The question is at which share of Ga replaced by Al the density of Ga4AsP3 (Cm) comes to 2.884 g/cm³, within 0.080 g/cm³. It is settled by PET-OMat-S calculations run in UPET 0.3.1. Possible settings: 0, 25, 50, 75 and 100 % only.

Starting at 100 %: 2.662 g/cm³. Since the first run was at the end of the range and already came out too low, the search can move in one direction only. 75 % gives 3.073 g/cm³. No setting meets the target of 2.884 g/cm³. The results of 75 % and 100 %, neighbouring settings, lie on either side of it, but neither is within the tolerance. Closest is 75 %, with 3.073 g/cm³. A straight line between the two results reaches 2.884 g/cm³ at about 86 %.